## Biaxial strain in the (001) plane required for a target volume per atom in TaNbN2 (C2/m)

Calculations with PBEsol, carried out in Quantum ESPRESSO 7.5, were used to determine the biaxial strain in the (001) plane at which the volume per atom of TaNbN2 (C2/m) equals 10.620 Å³ within 0.040 Å³. Calculations are available only at the following settings: -3, -1.5, 0, +1.5 and +3 %.

At 0 %, the initial calculation yields 10.429 Å³.

As stretching a crystal usually gives it more volume, and the value obtained so far was too low, the search continued with +1.5 %. The result was 10.642 Å³.

This is within the tolerance, and the search ends here.

By interpolation between runs, the setting for exactly 10.620 Å³ is about +1.35 %.